For WBr2O2 (Pmma), the question was at which strain along [100] under uniaxial stress its volume per atom would equal 24.87 Å³, within 0.01 Å³. It was answered with rev-vdW-DF2 calculations run in VASP. Runs were possible only at -1, -0.5, 0, +0.5 and +1 %.

The first run, at 0 %, gave 25.00 Å³.

The value so far was too high. Since stretching a crystal usually gives it more volume, the next run used −0.5 %, which gave 24.94 Å³.

The straight line through the two latest points met the target at about −1.08 %. At −1 %, the nearest available setting, the result was 24.87 Å³.

This met the target within the tolerance. In all, three runs were made.